At which thickness of a film with (11-20) faces does GaBN2 (P3m1) have an electron affinity of 3.31 eV, within 0.03 eV? To find out, we run HSE06@PBE calculations in GPAW 26.7.0 at several settings. All structures had been relaxed with r2SCAN before the properties were calculated with a different method. Calculations are available only at 4.3, 5.7, 7.2 and 8.6 Å, so the answer has to be chosen from among these settings.

A first calculation at 5.7 Å yields 2.88 eV. The result falls short of the target, and one run cannot tell us which way to go. A second run at 8.6 Å gives 2.68 eV.

This moved away from the target, so we turn round and try 4.3 Å, on the other side, obtaining 3.29 eV. The search is finished after three runs, since 3.29 eV at 4.3 Å meets the target of 3.31 eV.